We look for the pressure at which the band gap of ScGaS3 (P3m1) reaches 1.36 eV within 0.01 eV, and answer this with PBE+D3(BJ) calculations in VASP. Calculations are possible at 0, 0.5, 1 and 1.5 GPa and at no intermediate or further settings.

The first run, at 0 GPa, gives 1.30 eV. A first result below the target at the outermost setting leaves only one direction open. The search therefore turns to 1 GPa and finds 1.36 eV. This lies within the tolerance of the target, so the search ends.